Which of 8 films with (100) faces reaches a work function of 5.2 eV, within 0.1 eV, is settled by calculation. With PBEsol in GPAW 26.7.0, the candidates are treated one at a time. Earlier calculations give the mean nearest-neighbour distance of every candidate. These values are collected in the following table.

```
candidate      crystal structure    film  mean nearest-neighbour distance (Å)
Al6Cu(100)                  C2/m  16.8 Å                               2.6914
Cu2GeSe3(100)               Imm2   6.0 Å                               2.3519
CoRuSi2(100)                P2_1   4.6 Å                               2.3169
TaW2Mo2(100)                C2/m   6.5 Å                               2.6230
TaNb(100)                   Cmmm   6.5 Å                               2.7333
GaSb(100)                  I-4m2  13.6 Å                               2.7934
LaRhGe3(100)                I4mm   6.6 Å                               2.5679
WSiGe(100)                  I4mm   4.9 Å                               2.5105
```

Among films with (100) faces, a larger mean nearest-neighbour distance has mostly gone together with a smaller work function in earlier results, and the search makes use of this.

1. Starting with TaNb(100), we find a work function of 3.8 eV.
2. Too low. Following the rule of thumb, we choose Cu2GeSe3(100), whose mean nearest-neighbour distance of 2.3519 Å is smaller, and find 5.2 eV.

With this, the crystal that matches the target of 5.2 eV has been found.